Using PET-OMAD-S in UPET, we calculate the Young's modulus of 9 crystals that contain nitrogen one by one until one reaches 373.7 GPa, within 10.0 GPa.

Values of the formation energy for all candidates, known from earlier calculations, are given here.

```json
[
  {"candidate": "HfMo3N4", "structure": "P-3m1", "formation energy (eV/atom)": -0.8059},
  {"candidate": "HfTiSi4N8", "structure": "Pm", "formation energy (eV/atom)": -1.2309},
  {"candidate": "ZrHf2Ti2N5", "structure": "C2/m", "formation energy (eV/atom)": -1.9254},
  {"candidate": "TiNb2CN2", "structure": "P3m1", "formation energy (eV/atom)": -1.2157},
  {"candidate": "TaNbV4N6", "structure": "Amm2", "formation energy (eV/atom)": -1.2801},
  {"candidate": "AlGa5PN5", "structure": "P3m1", "formation energy (eV/atom)": -0.5914},
  {"candidate": "ScAl2In3N6", "structure": "Cm", "formation energy (eV/atom)": -0.7244},
  {"candidate": "YSc2N3", "structure": "Immm", "formation energy (eV/atom)": -1.9740},
  {"candidate": "Mg2Ge2N3Cl3", "structure": "R3", "formation energy (eV/atom)": -0.7256}
]
```

For crystals that contain nitrogen, previous results suggest a simple guide: where the formation energy is higher, the Young's modulus is mostly lower. The candidates are picked with this in mind.

For Mg2Ge2N3Cl3, the first candidate, the calculated Young's modulus is 85.8 GPa. The value is too low. A lower formation energy should help, so ZrHf2Ti2N5 (-1.9254 eV/atom) is next. Its result is 370.4 GPa. The search ends with this crystal, after two runs.